Among 9 point defects in crystals that contain silicon, the aim is to find one with a substitution energy of 3.671 eV, within 0.200 eV, calculating one candidate at a time with SevenNet-0 in SevenNet. Earlier calculations give the change in volume per atom of each candidate, as listed below.

| candidate | crystal structure | defect | change in volume (%) |
|---|---|---|---|
| CoNi3Si4 | Pm | Mn-doped, +2% biaxial strain in the (100) plane, cell of 32 atoms | 0.32 |
| Na2CdSiO4 | C222_1 | In-doped, cell of 32 atoms | 4.33 |
| BaPtSi3 | I4mm | Ir-doped, cell of 25 atoms | -0.21 |
| SiSnC2 | P3m1 | Ta-doped, cell of 36 atoms | -1.25 |
| CdSiP2 | I-42d | Ti-doped, cell of 40 atoms | -0.85 |
| Co2Si | Pnma | Ni-doped, cell of 24 atoms | 0.20 |
| ZrHfSi2O8 | I-4m2 | Ta-doped, cell of 48 atoms | -0.38 |
| VCoNiSi3 | R3m | Ti-doped, cell of 24 atoms | 0.30 |
| Sc2Si2O7 | C2/m | Sr-doped, cell of 33 atoms | 3.83 |

As earlier results for point defects in crystals that contain silicon show, those with a larger change in volume per atom tend to have a higher substitution energy, which serves as a guide in choosing candidates.

1. A first calculation for Ti-doped CdSiP2 yields -0.905 eV.
2. Since the value is too low, a crystal with a larger change in volume per atom is chosen next. This is Sr-doped Sc2Si2O7, with 3.83 %, and it gives 2.803 eV.
3. The result is too low, so the next candidate should have a larger change in volume per atom: In-doped Na2CdSiO4, at 4.33 %, which gives 6.686 eV.

After three runs, the search ends without a match. Going by the results so far and the rule that guided the search, the wanted crystal should have a change in volume per atom between 3.83 % and 4.33 %, yet none of the untried candidates falls in that range. The closest result was that of Sr-doped Sc2Si2O7, with 2.803 eV.